Using PET-MAD-S 1.6 in UPET 0.3.1, I looked for the pressure that brings the mean nearest-neighbour distance of SiGe2Pb (P3m1) to 2.4940 Å, to within 0.0030 Å. Keep in mind that we can run it at 0, 1.5, 3, 4.5 and 6 GPa, and at no other setting.

I started at 6 GPa, which gave 2.4261 Å. Up to now the value is too low. It is known that pressure usually brings the atoms closer together. Following that, the search moves on to 3 GPa, where the result is 2.4560 Å. Going by a straight line through the last two points, the target should be reached near -0.8 GPa. The nearest available setting, 0 GPa, gave 2.4925 Å. That meets the target within the tolerance, so there was no need to go further. In all, the search used three runs.